Using LDA in VASP, I searched for the biaxial strain in the (001) plane at which LaH2 (fluorite) has a volume per atom of 14.614 Å³, to within 0.020 Å³. The available runs cover 0, +1, +2 and +3 % and nothing in between.

I start at 0 % and get 14.316 Å³.

With the value too low, I used what is known from physics: stretching a crystal usually gives it more volume. That pointed me to +1 %, and the run gave 14.417 Å³.

A linear estimate gives about +3.0 %. The nearest available setting is +3 %, and there the value is 14.625 Å³.

That is within the tolerance, so I ended the search here after three runs.

I list the runs below in the same order as I carried them out.

```
strain (%),volume per atom (Å³)
0,14.316
1,14.417
3,14.625
```